The task was to find the pressure that brought the lattice parameter a of NaNO2 (Imm2) to 3.24 Å, within 0.02 Å. Calculations were done with PBEsol in VASP. The available runs covered 0, 2.5, 5 and 10 GPa and no other settings.

The first run, at 0 GPa, gave 3.55 Å.

So far the value had been too high. As pressure usually shortens the lattice parameters, the search continued at 5 GPa, where the result was 3.25 Å.

This was within the tolerance, and the search ended after two runs.